This part of the data set asks at which strain along [001] under uniaxial stress the volume per atom of AlB3PN3 (Cm) reaches 8.256 Å³, within 0.005 Å³. The answer comes from calculations with LDA in VASP. The data set contains runs for -1.5, -1, -0.5 and 0 %, and for no other settings.

A first run is made at 0 %. It gives 8.347 Å³. The current value is too high, and stretching a crystal usually gives it more volume. The search therefore moves to -1 %, which gives 8.288 Å³. Following a straight line through the two most recent runs, the target would be met at roughly -1.54 %. At -1.5 %, the nearest setting, the result is 8.255 Å³. That lies close enough to the target of 8.256 Å³, so no further runs are needed.